### Nb4P2O (P-6m2): finding the pressure that gives a target volume per atom

At which pressure does the volume per atom of Nb4P2O (P-6m2) come to 15.209 Å³, within 0.030 Å³? This is determined here by calculations with PBEsol, carried out in VASP. Only the settings 0, 2, 4 and 8 GPa were available for the runs.

Starting from 0 GPa, the first result is 15.365 Å³. At this point the result is too high. It is known that pressure lowers the volume per atom. This points the search toward 4 GPa, where the value is 15.073 Å³.

From the last two runs, a linear estimate puts the target at about 2.1 GPa. The closest setting available is 2 GPa, and there the result is 15.216 Å³. That value is close enough to the target of 15.209 Å³, and no further runs are needed.

Each run mentioned above appears in the table that follows, in the order in which it was performed.

| pressure (GPa) | volume per atom (Å³) |
|---|---|
| 0 | 15.365 |
| 4 | 15.073 |
| 2 | 15.216 |